The question addressed is at which strain along [100] under uniaxial stress the volume per atom of NbAlO4 (C2/m) comes to 11.68 Å³, within 0.01 Å³. It is answered with PBEsol calculations in VASP. The available settings are limited to -2.4, -1.2, 0, +1.2 and +2.4 %.

At 0 %, a value of 11.74 Å³ is obtained in the first run. Because stretching a crystal usually gives it more volume, and the value so far is too high, the search was moved to -1.2 %. A value of 11.68 Å³ was found. This lies within the tolerance of the target, and the search is stopped here.